The search described below seeks the biaxial strain in its plane at which TiVTe2Se2 (single layer) has a net spin moment per atom of 0.151 μB, within 0.004 μB, with every run done with LDA in GPAW. The calculations start from structures that had already been relaxed with PBEsol. Runs are available at -2, -1, 0, +1 and +2 % and at no other settings, which means the setting in question can only be one of these.

A first calculation at -2 % yields 0.103 μB.

The first run sat at one end of the available settings, and its value came out too low. That left settings on one side only, so the search moved to -1 %, which gave 0.127 μB.

From a straight line through the last two runs, the target should be reached at about 0.0 %. The next run is therefore made at 0 %, the nearest setting available, and gives 0.151 μB.

This satisfies the tolerance, and the search is complete.